The aim was to identify which of 10 crystals that contain lithium had a band gap of 3.62 eV within 0.10 eV. Candidates were calculated one after the other with RPBE in ABINIT 10.8.3. All calculations used structures previously relaxed with PBEsol.

The table below gives the known mean atomic mass of each candidate.

<table>
<tr><th>candidate</th><th>structure</th><th>mean atomic mass (u)</th></tr>
<tr><td>LiNbO3</td><td>R3c</td><td>29.6</td></tr>
<tr><td>Li2TiTa</td><td>Pmm2</td><td>60.7</td></tr>
<tr><td>Li2YBiS4</td><td>C2/m</td><td>55.0</td></tr>
<tr><td>Li2ScTa</td><td>Pmm2</td><td>59.9</td></tr>
<tr><td>Li3TaTe2Se2</td><td>F-43m</td><td>76.9</td></tr>
<tr><td>Li2TaNbO6</td><td>R3</td><td>38.4</td></tr>
<tr><td>Li2HfTa</td><td>Pmm2</td><td>93.3</td></tr>
<tr><td>Li3TaTe2Se2</td><td>Cmm2</td><td>76.9</td></tr>
<tr><td>LiTaO3</td><td>R3c</td><td>47.2</td></tr>
<tr><td>Li2LuBiS4</td><td>C2/m</td><td>65.8</td></tr>
</table>

Among crystals that contain lithium, a higher mean atomic mass had mostly gone with a smaller band gap in earlier results, and this was used to select the next candidate.

First, 2.12 eV was obtained for Li2YBiS4.

Since the value fell short of the target, the next candidate was chosen with a lower mean atomic mass. The calculation for Li2TaNbO6 (38.4 u) yielded 3.62 eV.

This value fell within the tolerance, so the crystal was accepted and the search was concluded.